Calculations with PBEsol in GPAW serve to find the thickness of a film with (010) faces that brings the minimum direct gap of Li2AgCl3 (Immm) to 2.99 eV, to within 0.02 eV. Calculations are available only at 5.2, 7.9, 10.5 and 13.1 Å, so the answer must be chosen from these settings.

The search begins at 7.9 Å with a value of 3.10 eV. With the value above the target and no slope available from one run, a second run is made at 10.5 Å, giving 2.98 eV. The target of 2.99 eV is thereby reached within the tolerance, after two runs in total.